Setting the surface energy of GaP (zinc blende) by varying the thickness of a film with (110) faces

Which thickness of a film with (110) faces gives GaP (zinc blende) a surface energy of 0.878 J/m², within 0.004 J/m²? We address this with PBEsol calculations in Quantum ESPRESSO 7.5. Calculations are available only at 3.9, 7.7, 11.6 and 15.4 Å.

At 11.6 Å, the first calculation yields 0.886 J/m². This value is too high. One run does not show the direction, so we try 3.9 Å. It gives 0.705 J/m². The target lies between the results at 3.9 Å and 11.6 Å, so the next run is at 7.7 Å, between the two. It gives 0.875 J/m². This is within the tolerance, so no further run is needed.